At which number of layers does the band gap of GeSe (Pnma) come to 1.415 eV, within 0.010 eV? This was determined from HSE06 calculations in VASP 6.6.1. Structural relaxation had been carried out beforehand with rev-vdW-DF2. Only the settings 1, 2, 3 and 4 layers are accessible in the present set of runs.

The first run, at 4 layers, gives 1.327 eV. 2 layers was tried next, because the first run, made at the end of the range of settings, gave a value that was too low and left candidates on one side only. It gave 1.486 eV. The target lies between the results at 2 layers and 4 layers, so 3 layers was tried next. It gives 1.411 eV. Since this result is within the tolerance, no further runs were needed. In total, the search took three runs.

For completeness, the table below gives every run described above in chronological order.

```
layers	band gap (eV)
4	1.327
2	1.486
3	1.411
```